Finding a crystal with a chosen substitution energy among point defects in crystals that contain vanadium

We have 10 point defects in crystals that contain vanadium and want one with a substitution energy of 4.5 eV, give or take 0.2 eV. The substitution energy is calculated with PBE, using VASP, for one crystal at a time.

From earlier calculations we already know the change in volume per atom of every candidate. These values are collected in the following table.

| candidate | crystal structure | defect | change in volume (%) |
|---|---|---|---|
| V6GaSi | Pm-3 | Ge-doped, cell of 32 atoms | 0.54 |
| V2CoNiSi2 | P-4m2 | Ta-doped, cell of 24 atoms | 1.72 |
| HfTaV4 | F-43m | Ti-doped, cell of 24 atoms | −0.03 |
| VBi2AsO8 | I-4 | Pb-doped, cell of 24 atoms | 0.35 |
| VO2 | P4_2/mnm | Bi-doped, cell of 24 atoms | 7.12 |
| VSiC2 | P3m1 | Al-doped, cell of 36 atoms | 0.75 |
| VCu3S4 | P-43m | Sn-doped, cell of 32 atoms | 3.15 |
| VCo2Si6 | P-3m1 | Sn-doped, cell of 36 atoms | 1.92 |
| V2SiS2N2 | P-6m2 | Se-doped, −2.4% biaxial strain in the (0001) plane, cell of 28 atoms | 3.62 |
| TaVC2 | R-3m | Ti-doped, cell of 28 atoms | −0.82 |

Earlier results for point defects in crystals that contain vanadium suggest a trend: a larger change in volume per atom usually comes with a higher substitution energy. The choice of candidates follows this trend. Our first calculation is for Ge-doped V6GaSi, with a result of 0.5 eV. Too low. We therefore choose Se-doped V2SiS2N2, with a larger change in volume per atom of 3.62 %, and obtain 7.9 eV. The linear estimate gives a change in volume per atom of about 2.20 %. The nearest candidate left is Sn-doped VCo2Si6, whose change in volume per atom is 1.92 %, and its result is 1.1 eV. A linear estimate from the last two results points to a change in volume per atom near 2.77 %. The closest remaining candidate is Sn-doped VCu3S4 (3.15 %), which gives 4.4 eV. That is within the tolerance, so this crystal is the one we wanted.